**Finding the shear strain between [010] and [100] that gives BiSbTe2Se (Pm) a chosen band gap**

In this example, the question is at which shear strain between [010] and [100] the band gap of BiSbTe2Se (Pm) reaches 0.300 eV, within 0.005 eV. To answer it, we run calculations with GLLB-SC in GPAW. As a preparation step, all crystal structures were relaxed with PBE+D3(BJ). For this question, the allowed settings are 0, +1.5, +3 and +4.5 %. A run at any other setting is not possible.

To begin, a run at +4.5 % yields 0.206 eV. Because we started at an extreme setting and the result was too low, there is only one direction left to go. Next comes +1.5 %, which gives 0.289 eV. The direction was right, yet the step was too small. Going on to 0 % gives 0.302 eV. The run at 0 % gives 0.302 eV, close enough to 0.300 eV. We can stop here after three runs. An interpolation between the runs suggests that exactly 0.300 eV lies at about +0.23 %.